The target is an exciton binding energy of 0.80 eV for MoO3 (P2_1/m), within 0.05 eV. I varied the strain along [100] under uniaxial stress and calculated each setting with HSE06+BSE in VASP. I took structures that had already been relaxed with r2SCAN+rVV10. The settings available to me are -3, -1.5, 0, +1.5 and +3 %, and nothing in between.

I started at 0 %. That gives 1.10 eV. The value is above the target. With a single run the direction is unclear, so I tried -1.5 %. That gives 0.78 eV. So the answer is -1.5 %, where the result is 0.78 eV. The search took two runs.